# Finding the biaxial strain in the (0001) plane that gives Al2Ga2InN5 (R3m) a chosen strain normal to the plane

Suppose we need the strain normal to the plane of Al2Ga2InN5 (R3m) to be -0.7 %, within 0.1 %. We find the biaxial strain in the (0001) plane that achieves this by calculating with LDA in VASP at one setting after another. The available settings are -2, -1, +1 and +2 %. Any answer therefore has to be one of these values.

At +1 %, the starting point, the calculation yields -0.3 %.

The result so far is too high. Since a crystal that is stretched in a plane usually gets thinner across it, the next setting should lie on the side that corrects this, so we ran +2 %, which gave -0.7 %. This meets the target within the tolerance, and the search stops here. All together, two runs were made.